This part asks at which share of Cu replaced by Li the mean nearest-neighbour distance of NaTiCu3Se4 (P-43m) comes to 2.47 Å, with a tolerance of 0.01 Å. To answer this, calculations were run with PBE in VASP. Calculations can only be carried out at the following settings: 0, 33.3, 66.7 and 100 %.

Starting at 66.7 %, the calculated value is 2.51 Å. Because the result is too high and the direction is not yet known, a second run is made at 100 %. This gives 2.53 Å. The last two results suggest, using a straight line, that the target lies at about 0 %. The run at 0 %, the nearest available setting, gives 2.47 Å. Since this lies within the tolerance, no further runs are needed.